At which share of As replaced by Sb does the maximum zone-centre vibration frequency of In4As3P (P-43m) reach 277.9 cm⁻¹, to within 1.0 cm⁻¹? Calculations with PET-OMat-S+D3(BJ) in UPET 0.3.1 answer the question. The available runs cover 0, 33.3, 66.7 and 100 % and nothing in between.

Starting from 100 %, the calculation gives 272.3 cm⁻¹. The search began at one boundary of the settings, where the value proved too low. Moving to the only side left, it tries 66.7 % and finds 277.8 cm⁻¹. This result falls inside the tolerance, and the search stops here.